### Finding the pressure at which MoP (WC type) reaches a target basal-plane product of resistivity and mean free path

Calculations with PBEsol in the unnamed code are used to find the pressure that brings the basal-plane product of resistivity and mean free path of MoP (WC type) to 12.48 ×10⁻¹⁶ Ω m², within 0.01 ×10⁻¹⁶ Ω m². Calculations can be done at 0, 2, 4 and 6 GPa and at no other setting.

The search begins at 6 GPa, with a result of 12.27 ×10⁻¹⁶ Ω m².

A value that is too low at the outermost setting leaves a single direction open. The search therefore continues with 2 GPa and obtains 12.42 ×10⁻¹⁶ Ω m².

A straight line through the two latest results crosses the target near 0.4 GPa. The closest available setting is 0 GPa, and it yields 12.48 ×10⁻¹⁶ Ω m².

This is within the tolerance, and the search ends.